## Search among crystals of three elements for a given minimum direct gap

One candidate at a time, PBE+D4 calculations in CP2K are used to find which of 12 crystals of three elements reaches a minimum direct gap of 2.1 eV, to within 0.2 eV. Geometries: relaxed earlier with r2SCAN.

Candidates and their mean atomic masses, known in advance:

| candidate | mean atomic mass (u) |
|---|---|
| ZnCO3 (R-3c) | 25 |
| CaZn3O4 (I-42m) | 38 |
| MgZn3O4 (I-42m) | 36 |
| LaLuO3 (P2_1/m) | 72 |
| CuPN2 (I-42d) | 31 |
| Zn3CdO4 (I-42m) | 47 |
| AlGa4P5 (Imm2) | 46 |
| Mg2SiO4 (Pbam) | 20 |
| Mg2SiO4 (spinel) | 20 |
| Na2TeO3 (Pma2) | 37 |
| Ga2BP3 (Imm2) | 41 |
| AlGa2Sb3 (I-4m2) | 89 |

Previous results show that, for crystals of three elements, the mean atomic masses and minimum direct gaps mostly move in opposite directions: a higher mean atomic mass goes with a smaller minimum direct gap. The choice was made accordingly.

The search begins with ZnCO3, which gives 4.7 eV. Too high. Next is Zn3CdO4, whose mean atomic mass is higher (47 u). Result: 0.3 eV. The target corresponds, by a straight line through the two latest results, to a mean atomic mass of about 38 u. CaZn3O4 is closest at 38 u. It gives 1.5 eV. By the linear estimate, the mean atomic mass should be about 34 u. Nearest among the remaining crystals: MgZn3O4, 36 u, giving 1.3 eV. MgZn3O4 does not follow the rule of thumb: its result moved away from the target. Factors besides the mean atomic mass matter. Search continued. To raise the value, CuPN2 is calculated (mean atomic mass 31 u, lower): 2.1 eV. With this result the search ends, since this crystal is the one being looked for.